Finding the biaxial strain in the (010) plane that gives SnSiO4 (Cmmm) a chosen band gap

At what biaxial strain in the (010) plane does the band gap of SnSiO4 (Cmmm) reach 1.8 eV, to within 0.1 eV? We answer this with PBEsol calculations in Quantum ESPRESSO 7.5. Structural relaxation was carried out earlier with PBE and not repeated for these calculations. Since calculations could be done at 0, +1, +2 and +3 % only, the question must be answered among these values.

A first calculation at +1 % yields 1.5 eV. The value is below the target. With only one point we cannot tell the direction, so we try +3 % as well, which gives 1.1 eV. A linear estimate based on the last two results gives about −0.5 %. The closest setting available is 0 %, and there the result is 1.8 eV. We have thus reached 1.8 eV within the tolerance, and the search finishes here.